# A worked example: screening crystals of space group C2/m by minimum direct gap

Among 10 crystals of space group C2/m, we look for one whose minimum direct gap comes to 3.973 eV, allowing 0.080 eV either way. We calculate the minimum direct gap with G0W0@PBE in VASP, one crystal at a time. These calculations did not relax the structures themselves. The structures had already been relaxed with PBEsol. We already know the mean atomic mass of every candidate. It is shown in the table below.

| candidate | mean atomic mass (u) |
|---|---|
| SiGe3O8 | 31 |
| TiO2 | 27 |
| Nb2O5 | 38 |
| Al2O3 | 20 |
| Zr3SiO8 | 36 |
| Mg2CdHg3O6 | 72 |
| Li5NbO5 | 19 |
| Sc2Ti2O7 | 27 |
| Cs2LiGaH4F2 | 38 |
| Cs2SiSe3 | 88 |

Among crystals of space group C2/m, a higher mean atomic mass mostly goes together with a smaller minimum direct gap, as earlier results show. This gives us a useful hint for choosing the next candidate. First we take Al2O3, for which the minimum direct gap is 7.579 eV. The result is above the target. Moving to a higher mean atomic mass leads to Cs2SiSe3, whose mean atomic mass is 88 u. The calculation gives 3.941 eV. That is within the tolerance, which means we have found the crystal we wanted.